Using PBEsol in VASP 6.6.1, we calculate the refractive index of 15 crystals with the spinel structure one after the other until one of them comes within 0.040 of 2.367.

Earlier calculations provide the band gap of every candidate, as summarized in the following table.

```
candidate  band gap (eV)
Mg2SnO4             1.98
La2MgS4             1.55
MgSc2O4             3.83
Zn2GeO4             1.40
MgGa2O4             3.26
MgIn2O4             1.90
MgAl2S4             2.43
Na2WO4              4.94
MgAl2Se4            1.69
Ge2SiN4             1.65
Mg2SiO4             4.93
CdAl2O4             2.74
Na2MoO4             4.43
MgAl2O4             5.22
Ga2CdS4             1.41
```

In crystals with the spinel structure, as earlier results show, the refractive index mostly decreases as the band gap becomes larger. This served as our guide in the search.

Our first candidate, Na2WO4, gives a refractive index of 1.691. To bring the value up, we take MgAl2S4, which has a smaller band gap (2.43 eV). This gives 2.382. MgAl2S4 gives 2.382 and meets the target after two runs.